**Which strain along [111] under uniaxial stress sets the mean nearest-neighbour distance of Li2S (antifluorite) to a given value**

Target: mean nearest-neighbour distance of Li2S (antifluorite) equal to 2.395 Å within 0.003 Å, varying strain along [111] under uniaxial stress. Method PBEsol, code VASP 6.6.1. There are no runs outside -3, -2, -1 and 0 %, so intermediate settings cannot be checked.

I began at -1 % and got 2.430 Å. The value so far is too high. Since stretching a crystal usually moves its atoms apart, the next setting to try is -2 %, which gives 2.412 Å. Fitting a line through the last two results puts the target near -2.9 %. I ran the nearest setting, -3 %: 2.395 Å. That is within the tolerance of the target, so the search stops here after three runs.